Calculations with r2SCAN in the unnamed plane-wave code are used to find the share of N replaced by P at which the lattice parameter c of TaNb3N4 (Pmm2) comes to 5.61 Å, to within 0.03 Å. Calculations are available only at 0, 25, 75 and 100 %.

At 25 %, the starting point, the calculation gives 5.30 Å. The value lies below the target, but with only one point the direction in which to proceed is undetermined. A run at 75 % gives 5.63 Å. The result meets the target of 5.61 Å within the tolerance, so the search stops after two runs. Interpolated between the calculated points, exactly 5.61 Å would be attained at about 72.0 %.